Among 10 crystals that contain beryllium, the question is which has a minimum direct gap of 3.2 eV, within 0.1 eV. To answer it, candidates are calculated in turn with PBEsol+D3 in GPAW. The crystal structures were relaxed beforehand with r2SCAN, a different method from the one used for the values here.

Each candidate's mean atomic mass is known from the start and appears in the following table.

```
candidate    structure  mean atomic mass (u)
Be3Cd3SeS5        P3m1                  50.3
BeS           wurtzite                  20.5
Zn3BeS4           P3m1                  41.7
Be2InCuS4        I-42m                  40.6
MgBeHgS3          P3m1                  55.0
ZnBeS2             R3m                  34.6
ZnBeSn2As4         I-4                  76.4
BeCd4Te3Se2         Cm                  99.9
BeCd5Te4Se2       P3m1                 103.3
LiBeSb          P6_3mc                  45.9
```

To choose among the candidates, we use what earlier results for crystals that contain beryllium show: a higher mean atomic mass mostly comes with a smaller minimum direct gap. First calculated is ZnBeSn2As4, and the result is 0.4 eV. Since the result lies below the target, we turn to a crystal with a lower mean atomic mass. This is BeS, at 20.5 u, and it gives 5.3 eV. A linear estimate through the last two results gives a mean atomic mass of about 44.5 u. Next is LiBeSb, with 45.9 u, the closest among the remaining candidates. The result is 1.4 eV. A linear estimate from the last two results places the target near a mean atomic mass of 34.2 u. The closest remaining candidate is ZnBeS2, at 34.6 u. It gives 3.1 eV. This crystal is the one that was looked for, so the search ends here.